We want to know the strain along [100] under uniaxial stress for which the volume per atom of ScAlO3 (C2/m) comes to 11.09 Å³ within 0.01 Å³. Calculations with PBEsol, carried out in VASP 6.6.1, will tell us. The set of possible settings is fixed: runs can be made at -2.25, -1.5, -0.75 and 0 %, but not at any other value.

We begin with a run at 0 %, which gives 11.22 Å³. Since the value is too high and stretching a crystal usually gives it more volume, there is no need to test settings on the other side. The next run, at −0.75 %, produces 11.18 Å³. Fitting a straight line through the last two runs, we expect the target at about −2.44 %, so the next run is at −2.25 %, the nearest possible setting. It gives 11.09 Å³. Since the value now falls within the tolerance, no further runs are needed, and the search finishes after three runs.